Problem: find the pressure at which the Fermi velocity of Nb2C (CdI2 type) reaches 3.16 ×10⁵ m/s within 0.02 ×10⁵ m/s. The Fermi velocity is calculated with WC in FLEUR. The geometries were taken from a prior relaxation with PBEsol. Runs can be performed at 0, 3, 6 and 12 GPa, and at no other setting.

At 0 GPa the calculation yields 3.05 ×10⁵ m/s.

With 6 GPa, the next run gives 3.13 ×10⁵ m/s. This setting was chosen because the first run, made at the outermost available setting, gave a value below the target, which leaves settings on one side only.

The last step moved in the right direction but not far enough, so the next run is at 12 GPa, further on. It gives 3.21 ×10⁵ m/s.

The search ends without a setting within the tolerance. The neighbouring settings 6 GPa and 12 GPa give results on either side of 3.16 ×10⁵ m/s. The nearest result is that of 6 GPa, 3.13 ×10⁵ m/s. A straight line between the two results gives the target at approximately 8.3 GPa.